Which of 12 films that contain nitrogen has a minimum direct gap of 1.451 eV, within 0.070 eV? We calculated the minimum direct gap one candidate at a time with PBEsol in the unnamed code. For each candidate the mean nearest-neighbour distance is already known from earlier calculations:

```
candidate	crystal structure	film	mean nearest-neighbour distance (Å)
Ca2NCl(11-20)	R-3m	7.2 Å	2.3865
ScAlGaN3(11-20)	P3m1	9.7 Å	1.9057
Sc3AlN4(010)	C2/m	7.7 Å	2.0343
Ga4BN5(10-10)	–	14 Å, B at the surface	1.8112
ZrZnN2(11-20)	P3m1	4.9 Å	1.9250
InBSbN(11-20)	R3m	3.6 Å	1.7820
Ca2PN3(001)	Cmce	5.6 Å	1.8541
GaIn3AsN3(11-20)	P3m1	3.6 Å	2.0441
Ga2AsN(11-20)	P3m1	7.2 Å	2.0775
CsCN(010)	Amm2	17.2 Å	1.8555
ScGaN2(10-10)	R-3m	3.6 Å	1.9726
YSc3InN5(110)	I4mm	9.2 Å	2.2035
```

Since films that contain nitrogen with a larger mean nearest-neighbour distance have mostly shown a smaller minimum direct gap in earlier results, the candidates are chosen with this in mind.

Starting with Ca2NCl(11-20), we obtain 1.317 eV. The value is below the target, and the next candidate therefore has a smaller mean nearest-neighbour distance. For YSc3InN5(110), with 2.2035 Å, the result is 0.686 eV. With YSc3InN5(110) the value moved the wrong way, so the mean nearest-neighbour distance is not the only factor at work, and we carried on with the remaining candidates. Since the result is too low, we chose GaIn3AsN3(11-20), whose mean nearest-neighbour distance is smaller at 2.0441 Å, and obtained 1.434 eV. This is within the tolerance, so the crystal sought has been found after three runs.